Which of the crystals of space group I-4 has the wanted effective hole mass

Among 12 crystals of space group I-4, one is wanted with an effective hole mass of 0.13 mₑ, give or take 0.03 mₑ. The effective hole mass comes from r2SCAN calculations in VASP 6.6.1, run for one candidate at a time.

Earlier calculations already give the band gap for every candidate, as listed here.

```
candidate,band gap (eV)
Mg2SiGeAs4,1.45
AlInAg2Te4,1.06
Cd2SiSnP4,1.59
InAg2BSe4,0.92
InPS4,2.89
MgCuAgSiSe4,1.14
LiSiBS4,3.46
CsLiTeO4,3.69
GaInCdSiAs4,0.71
ZnAlGaS4,3.52
Zn2SiSnSb4,0.55
Ga2HgS4,2.05
```

Among crystals of space group I-4, a larger band gap has mostly gone with a larger effective hole mass in earlier results. That is a useful guide for picking the next candidate. The first crystal calculated is Ga2HgS4. Its effective hole mass is 0.47 mₑ. Too high. Moving to a smaller band gap, the next choice is Mg2SiGeAs4 (1.45 eV), which yields 0.25 mₑ. A straight line through the last two results puts the target at a band gap of about 1.12 eV. Of the candidates left, MgCuAgSiSe4 comes nearest, at 1.14 eV, and gives 0.43 mₑ. With MgCuAgSiSe4, the result went the wrong way. The band gap alone does not decide the outcome, and the search carries on. Since the result is above the target, a crystal with a smaller band gap comes next. GaInCdSiAs4, at 0.71 eV, gives 0.12 mₑ. That matches 0.13 mₑ within the tolerance, so this crystal is the one sought, found after four runs.